The target is a Young's modulus of 146.3 GPa ± 0.5 GPa for ZnGeP2 (P-4m2). The share of Ge replaced by Si is varied, and each setting is evaluated with r2SCAN in the unnamed plane-wave code. Runs can be carried out at 0, 33.3, 66.7 and 100 % and at no other settings.

The search was started at 0 %, where a value of 135.9 GPa was obtained. The first run was made at the extreme end of the available settings, and its result was too low. Only settings on one side therefore remain, and 33.3 % was taken next. It gave 139.1 GPa. This moved towards the target without reaching it. Continuing in the same direction, 100 % gave 146.3 GPa. The target of 146.3 GPa is thereby met within the tolerance, and the search was stopped.